### ScGaN2 (P3m1): setting the bulk modulus by means of the biaxial strain in the (0001) plane

The question is at which biaxial strain in the (0001) plane the bulk modulus of ScGaN2 (P3m1) reaches 165 GPa, within 2 GPa. Calculations with PBEsol in Quantum ESPRESSO 7.5 provide the answer. Calculations are available only at -2, -1, 0, +1 and +2 %, so the search is confined to these settings.

A first run at 0 % produces 157 GPa.

Since the value falls short of the target and one run gives no indication of direction, the next calculation is placed at -2 %, yielding 173 GPa.

A linear estimate based on the two most recent runs places the target near -1.0 %, so the next calculation is made at -1 %, the closest available setting. It yields 165 GPa.

This lies within the tolerance, and the search ended there.

A summary of every run described above, listed in chronological order, is provided in the table below.

| strain (%) | bulk modulus (GPa) |
|---|---|
| 0 | 157 |
| -2 | 173 |
| -1 | 165 |